## Which biaxial strain in the (0001) plane gives the in-plane stress we want for MgZn2HgS4 (P3m1)

We want the biaxial strain in the (0001) plane at which MgZn2HgS4 (P3m1) has an in-plane stress of 1.3 GPa, to within 0.2 GPa. To find it we run PET-OMat-S in UPET at several settings. The setup allows runs at -2.4, -1.2, +1.2 and +2.4 % and at nothing in between.

A first calculation at -2.4 % yields -2.7 GPa.
The current result is too low. It helps to recall that more stretching needs more tensile stress. Following that, we moved to -1.2 %, with a result of -1.3 GPa.
The linear estimate from the two latest results is about +1.0 %. At +1.2 %, the nearest available setting, the result is 1.3 GPa.
That meets the target of 1.3 GPa within the tolerance, so no further runs are needed.